## Worked example: which of the crystals of space group Cmmm has the wanted shear modulus

Exercise: search 10 crystals of space group Cmmm for a shear modulus of 84.65 GPa. The tolerance is 4.00 GPa. We calculate one candidate at a time with PET-OMat-S in UPET.

The table lists the volume per atom of each candidate. These values come from earlier calculations.

\begin{tabular}{lr}
\hline
candidate & volume per atom (Å³) \\
\hline
CoNi9Pt2 & 11.690 \\
Al3Fe5 & 11.616 \\
NbSi3C4 & 9.359 \\
FeCoNi2 & 11.023 \\
VPbO4 & 12.380 \\
MnNiF4 & 12.624 \\
Al4SbAs2P & 19.271 \\
MgIn2Sn & 25.872 \\
Mg2InSn & 23.759 \\
TaV4CrO12 & 10.656 \\
\hline
\end{tabular}

For crystals of space group Cmmm, earlier results link the volume per atom to the shear modulus. A larger volume per atom mostly comes with a lower shear modulus. The search follows this trend.

The first candidate is NbSi3C4. Its shear modulus comes out as 117.84 GPa. This is too high. So we choose a crystal with a larger volume per atom: MnNiF4, with 12.624 Å³. It gives 34.39 GPa. A straight line through the last two results puts the target at a volume per atom of about 10.658 Å³. Of the remaining crystals, TaV4CrO12 comes nearest, with 10.656 Å³. It gives 103.26 GPa. A linear estimate from the last two results suggests a volume per atom of about 11.188 Å³. Among those left, FeCoNi2 is nearest, at 11.023 Å³. Its result is 85.81 GPa. The value matches the target within the tolerance. This crystal is the one sought, found after four runs.